The target was a minimum direct gap of 1.31 eV, within 0.04 eV, among 11 crystals that contain antimony. Calculations used PBE+D3(BJ) in Quantum ESPRESSO 7.5, one candidate at a time. The calculations used structures relaxed beforehand with PBEsol.

Each candidate's mean atomic mass was available in advance and is tabulated here.

| candidate | structure | mean atomic mass (u) |
|---|---|---|
| Al2InSb2As | I-4m2 | 81 |
| Na3SbS3 | R3c | 41 |
| Al4SbAs2P | Pm | 51 |
| Sr6SbPN2 | P4/mmm | 71 |
| AlGa2Sb3 | I-4m2 | 89 |
| Ca2SbBr | P-6m2 | 70 |
| CuSbC2O6 | R-3 | 31 |
| Mg6SbPN2 | P4/mmm | 33 |
| Al2InSb3 | P3m1 | 89 |
| Al4Sb3P | P-4m2 | 63 |
| Sr4Sb2O | I4/mmm | 87 |

Among crystals that contain antimony, a higher mean atomic mass had mostly gone with a smaller minimum direct gap in earlier results. The search used this as a guide, within crystals that contain antimony only.

First, Sr4Sb2O was calculated. Its minimum direct gap came out as 1.06 eV. Since the value fell short of the target, Al2InSb2As was chosen for its lower mean atomic mass of 81 u. Its result was 0.41 eV. Against expectation, Al2InSb2As moved the result away from the target, showing that the mean atomic mass did not account for everything. The search continued. Since the value fell short of the target, Al4SbAs2P was chosen for its lower mean atomic mass of 51 u. Its result was 0.81 eV. Below target, so the search moved to a lower mean atomic mass: Mg6SbPN2 (33 u) gave 1.28 eV. This crystal met the target, so the search stopped here.